For ZrHfN2 (P4/mmm), we search for the biaxial strain in the (001) plane that brings the Fermi velocity to 9.779 ×10⁵ m/s. A result within 0.020 ×10⁵ m/s counts as a match. The method is PBE, and the program is Quantum ESPRESSO 7.5. Only the following settings are possible for the runs: 0, +1, +2 and +3 %.

We begin with a run at 0 %. It gives 10.111 ×10⁵ m/s. The search started at one end of the range, and the result was too high. That leaves only the settings on one side. I chose +1 % for the next run. The result was 10.030 ×10⁵ m/s.

We moved in the right direction but did not reach the target. So we continue to +2 %. The result is 9.907 ×10⁵ m/s. Fitting a straight line to the last two runs, we expect the target at about +3.0 %. We run at +3 %, as close as we can get. The result is 9.767 ×10⁵ m/s. This result is within the tolerance. The search took four runs in total.